For MgZn2CdO4 (P3m1), the aim is to locate the biaxial strain in the (0001) plane at which the mean nearest-neighbour distance equals 2.0386 Å within 0.0005 Å. The runs below were done with MACE-MPA-0 in MACE 0.3.16. Calculations for this entry are available only at 0, +0.75, +1.5 and +2.25 %.

Starting at +1.5 %, the calculation gives 2.0372 Å. The value so far is too low, and since stretching a crystal usually moves its atoms apart, the next setting to try is +2.25 %, which gives 2.0396 Å. No available setting reaches the target of 2.0386 Å within the tolerance. It falls between the results of the neighbours +1.5 % and +2.25 %, of which +2.25 %, with 2.0396 Å, is the closer. Joining the two results with a straight line puts the target at approximately +1.94 %.